### A wanted elastic constant C12 sought among crystals that contain silver

Calculations with PBE in VASP are made for one candidate at a time, to find which of 12 crystals that contain silver has an elastic constant C12 of 124 GPa within 3 GPa. The candidates are listed below together with their formation energy, taken from earlier calculations.

```
candidate     structure  formation energy (eV/atom)
MnAgSi     half-Heusler                      0.3716
TaAg3        Cu3Au type                      0.6476
InCuAgPd           P3m1                     -0.0035
NiAg3        Cu3Au type                      0.1806
Cu3AgSO             R3m                     -0.2466
AgSbS2              R3m                     -0.1276
MgScAg2         Heusler                     -0.2904
Ag3Pt        Cu3Au type                      0.0079
Li2AgSn         Heusler                     -0.3158
AlAgRhRu          F-43m                     -0.0398
CuAg2Sn         Heusler                      0.1062
NaAgTe           P4/nmm                     -0.5484
```

Earlier results for crystals that contain silver indicate that a higher formation energy mostly comes with a higher elastic constant C12, and the candidates are chosen with this in mind.

For InCuAgPd, taken first, the elastic constant C12 is found to be 77 GPa.

The value lies below the target. The next candidate, MnAgSi, has a higher formation energy (0.3716 eV/atom) and yields 91 GPa.

As the value is too low, TaAg3 is calculated next, its formation energy being higher at 0.6476 eV/atom. The result is 122 GPa.

The crystal sought is thus found after three runs.